Which pressure gives LaLuAl2O6 (P-3m1) a band gap of 3.33 eV, within 0.01 eV? Runs with LDA in VASP settle it. Before these calculations, each structure was relaxed with r2SCAN. The available settings are 0, 3, 6, 9 and 12 GPa, and no others can be run.

At 9 GPa the result is 3.47 eV. The result is too high, and a single run cannot tell which way to move. At 3 GPa it is 3.32 eV. The result lies within the tolerance, so no further run is needed.